Finding the right biaxial strain in the (10-10) plane for a chosen volume per atom in Zr2Hf3CN4 (R3m)

For Zr2Hf3CN4 (R3m), the aim is a volume per atom of 11.920 Å³, within 0.030 Å³. The question is what biaxial strain in the (10-10) plane gets there, and PBEsol calculations in VASP 6.6.1 answer it. The calculations can only be run at a fixed set of settings: -1, 0, +1 and +2 %.

The first run, at 0 %, gives 11.709 Å³. The result so far is too low, and physics points the way: stretching a crystal usually gives it more volume. Moving accordingly to +1 % gives 11.858 Å³. Closer, but not close enough. Pushing on to +2 % gives 12.012 Å³. Neither +1 % nor +2 % lands within the tolerance, although these neighbouring settings give results on either side of 11.920 Å³. The nearer one is +1 %, with 11.858 Å³. Interpolating in a straight line, the target would be reached at about +1.4 %.